The task is to find, among 9 films that contain fluorine, one with an electron affinity of 2.5 eV ± 0.1 eV. The candidates are calculated one after another with LDA in GPAW 26.7.0. Values of mean nearest-neighbour distance, known from earlier calculations, are as follows for each candidate.

| candidate | crystal structure | film | mean nearest-neighbour distance (Å) |
|---|---|---|---|
| CdF2(110) | fluorite | 9.4 Å | 2.252 |
| SnF2(111) | fluorite | 16.7 Å | 2.319 |
| SrF2(110) | fluorite | 8.0 Å | 2.388 |
| ZnCdPF(11-20) | P-6m2 | 8.1 Å | 2.275 |
| NaBiF4(11-20) | R-3m | 8.0 Å | 2.206 |
| NaF(001) | rock salt | 4.5 Å | 2.253 |
| RbF(001) | – | 11 Å, Rb at the surface | 2.697 |
| BaCuTeF(100) | P4/nmm | 6.5 Å | 2.517 |
| MgZnF4(100) | Cmmm | 12.9 Å | 1.939 |

For films that contain fluorine, earlier results suggest that a larger mean nearest-neighbour distance usually comes with a smaller electron affinity, so the choice follows that trend. The calculation for RbF(001), the first candidate, gives an electron affinity of 0.9 eV. The value is too low. Moving to a smaller mean nearest-neighbour distance, we calculate BaCuTeF(100), whose mean nearest-neighbour distance is 2.517 Å, and obtain 2.4 eV. Since this value is within the tolerance of the target, the crystal is the one sought, found after two runs.